The aim was to find the share of Cu replaced by Pd at which the volume per atom of CuRh (WC type) reached 14.17 Å³, within 0.07 Å³. This was determined by calculations with PET-OMat-S in UPET 0.3.1. The available settings were limited to 0, 33.3, 66.7 and 100 %, and no runs were made at other values.

The first run, at 33.3 %, gave 13.73 Å³.

The value lay below the target. Since a single run gave no direction, a second was made at 0 %, giving 13.21 Å³.

A linear estimate from the last two runs gave about 61 %, and the calculation was therefore made at 66.7 %, the nearest setting, yielding 14.22 Å³.

This was within the tolerance, and the search ended.